SiC (P6_3mc): the mean nearest-neighbour distance as a function of the pressure

This search looks for the pressure at which the mean nearest-neighbour distance of SiC (P6_3mc) equals 1.8632 Å, with a tolerance of 0.0010 Å. The calculations are done with PBEsol in ABINIT. The accessible settings are limited to 0, 2.5, 5, 7.5 and 10 GPa.

Starting at 5 GPa, the calculation returns 1.8700 Å.

The value so far is too high. Since pressure usually brings the atoms closer together, the next setting is 7.5 GPa. It gives 1.8637 Å.

The target was 1.8632 Å. This result is within the tolerance, so no further run is needed.